Searching over biaxial strain in the (001) plane for a target volume per atom in CoNi3Si8 (Cmmm)

For CoNi3Si8 (Cmmm) I wanted the biaxial strain in the (001) plane at which the volume per atom reaches 13.24 Å³, within 0.03 Å³. I searched for it with PBE calculations in VASP 6.6.1. The available settings are 0, +1, +2 and +3 %. No runs are possible between or beyond these values.

The first run, at 0 %, gave 13.17 Å³. At this point the result was too low. It is known that stretching a crystal usually gives it more volume, and that told me which side to search on. The next setting was +2 %, with a result of 13.51 Å³.

The target is enclosed by the results at 0 % and +2 %, so the next run was at +1 %. That gave 13.34 Å³. This search ended without a match. 0 % and +1 % are next to each other among the available settings, and their results enclose 13.24 Å³, yet both fall outside the tolerance. I record 0 % as the closest, with 13.17 Å³. Interpolating linearly between them puts the target at about +0.4 %.